**The effective hole mass of crystals of space group P3m1 and the selection of a candidate**

This section seeks, among 11 crystals of space group P3m1, one whose effective hole mass is 0.7 mₑ within 0.1 mₑ. Each candidate is calculated in turn with rSCAN in VASP 6.6.1. The crystal structures had been relaxed beforehand with PBE. For each candidate, the minimum direct gap is already known from earlier calculations and is given in the following table.

| candidate | minimum direct gap (eV) |
|---|---|
| YScO3 | 4.36 |
| BaSr2Ti2SnO9 | 2.88 |
| ScGaN2 | 2.57 |
| MgCdSeS | 1.75 |
| LaScO3 | 4.05 |
| GaInN2 | 0.54 |
| Y3Al2InN6 | 1.53 |
| Mg2Zn3CdO6 | 1.72 |
| Al3InP4 | 2.07 |
| Al2Ga3InN6 | 1.25 |
| Al4Sb3As | 0.56 |

The choice of the next candidate draws on earlier results for crystals of space group P3m1: there, a larger minimum direct gap mostly accompanies a larger effective hole mass.

With ScGaN2 as the first candidate, the result is 2.5 mₑ. The result is too high, so the next candidate should have a smaller minimum direct gap: GaInN2, at 0.54 eV, which gives 0.2 mₑ. A straight line through the last two results puts the target at a minimum direct gap of about 0.98 eV. Of the candidates left, Al2Ga3InN6 comes nearest at 1.25 eV, and it gives 0.7 mₑ. Here the tolerance is met, and this crystal is the one that was looked for.